**Finding the strain along [0001] under uniaxial stress that gives Al2GaInO6 (R3) a chosen minimum direct gap**

We look for the strain along [0001] under uniaxial stress at which the minimum direct gap of Al2GaInO6 (R3) reaches 4.208 eV within 0.004 eV, and answer this with r2SCAN calculations in the unnamed code. The available settings are -2, -1, 0, +1 and +2 %, and no others.

The first run, at -1 %, gives 4.199 eV. Since the result is too low and one run does not fix the direction, a second run follows at -2 %. It gives 4.209 eV. With this value inside the tolerance, no further run is needed. By interpolation, we estimate that exactly 4.208 eV lies at about -1.90 %.